# Finding the pressure at which InB7P8 (Pmm2) attains a chosen mean nearest-neighbour distance

The aim here is to find at which pressure the mean nearest-neighbour distance of InB7P8 (Pmm2) comes to 1.8612 Å, within 0.0009 Å. I answer this with PBE+D3(BJ) calculations in VASP 6.6.1. Calculations can be carried out only at the following settings: 0, 1.5, 3 and 6 GPa.

I started the search at 3 GPa, which gave 1.8697 Å. It is known that pressure usually brings the atoms closer together. As my value so far was too high, I moved to 6 GPa, where the calculation gave 1.8610 Å. The result agrees with the target within the tolerance, and the search was complete after two runs. If I interpolate between the runs, I obtain about 5.93 GPa as the setting giving exactly 1.8612 Å.